## Finding a crystal with a given density among crystals of three elements

This section identifies which of 13 crystals of three elements has a density of 2.31 g/cm³, within 0.30 g/cm³. We calculated candidates one by one with PBEsol in Quantum ESPRESSO. The known mean atomic mass of every candidate is listed below.

| candidate | mean atomic mass (u) |
|---|---|
| Li4Cl3F (Pm-3m) | 19 |
| NbCrN2 (Pmm2) | 43 |
| Zn2TeS (P3m1) | 73 |
| TaNb2N3 (Immm) | 68 |
| Zn3TeS2 (P3m1) | 65 |
| Nb2AsP (Cc) | 73 |
| Hf3VN4 (P4/mmm) | 80 |
| K4HBr3 (Pm-3m) | 50 |
| CuAg5Sn2 (Pmm2) | 105 |
| ZnNiCu2 (P4/mmm) | 63 |
| Fe2CoPd (R-3m) | 69 |
| FeSeS (P2/m) | 56 |
| KLiSe (P4/nmm) | 42 |

Among crystals of three elements, a higher mean atomic mass mostly goes with a higher density, according to earlier results. This trend guided the search.

For Hf3VN4, the first candidate, the density is 12.31 g/cm³. To lower the result, we chose KLiSe, whose mean atomic mass is lower (42 u). This gives 2.93 g/cm³. The value is too high. The next candidate, Li4Cl3F, has a lower mean atomic mass of 19 u and gives 2.18 g/cm³. The result is within the tolerance, so the search ends with this crystal after three runs.